Among 9 crystals that contain rhodium, which one has a Fermi velocity of 4.42 ×10⁵ m/s to within 0.20 ×10⁵ m/s? We calculate the Fermi velocity with WC in SIESTA, taking one candidate at a time. For each candidate, the volume per atom is already known from earlier calculations, and we list it below.

| candidate | structure | volume per atom (Å³) |
|---|---|---|
| TaCuRhRu | P4mm | 14.08 |
| NiRh | R-3m | 12.29 |
| RhBi | NiAs type | 21.30 |
| Al3Rh | P4/mmm | 15.09 |
| RhSn | NiAs type | 19.25 |
| TaAlRhRu | P4mm | 14.52 |
| NiRhRu2 | Pmmm | 12.88 |
| Cd2Rh | P4/mmm | 20.46 |
| TiTaRhRu | P4mm | 14.98 |

For crystals that contain rhodium, earlier results indicate that the Fermi velocity is mostly higher where the volume per atom is larger. The choice of candidates follows this trend.

The first candidate is NiRh. Its Fermi velocity is 3.24 ×10⁵ m/s. This is too low, so the next candidate should have a larger volume per atom. We take TaAlRhRu, with a volume per atom of 14.52 Å³, and obtain 4.31 ×10⁵ m/s. This is close enough to the target of 4.42 ×10⁵ m/s, so this is the crystal we set out to find.